### A target shear modulus among crystals of three elements

Out of 16 crystals of three elements, one is sought whose shear modulus equals 30.22 GPa within 3.00 GPa. The shear modulus is computed candidate by candidate with PET-OMat-S in UPET. Earlier calculations give the volume per atom of each candidate. The values are listed below.

```
candidate,volume per atom (Å³)
AlIn2As3 (P3m1),27.500
MnFe2Co2 (C2/m),11.548
TiCo2Si2 (I4/mmm),12.851
Cd2TeSe (P-4m2),33.051
LiIn2H6 (P321),11.992
FeMoGe2 (P2_1),14.456
Pt6SiGe3 (C2/m),16.204
Mn6CuPt5 (Pmmm),14.768
Ge5SnN8 (R-3m),10.814
TaNb2C3 (Amm2),11.704
CaPbBi2 (P4/mmm),31.242
Hf4Pt7Ge6 (Im-3m),17.050
MnZnS2 (Cm),21.174
Si5Ge2Sn (Amm2),22.881
NiSiGe (half-Heusler),14.511
Si5Ge6Sn (Pm),23.107
```

Earlier work on crystals of three elements links the volume per atom to the shear modulus inversely. Where the volume per atom is larger, the shear modulus mostly falls. This guides the selection. The search starts with Si5Ge2Sn, which gives 46.08 GPa. Since the result is too high, a candidate with a larger volume per atom is chosen. AlIn2As3 has a volume per atom of 27.500 Å³ and gives 28.97 GPa. This crystal meets the target of 30.22 GPa within the tolerance. Two runs were needed in total.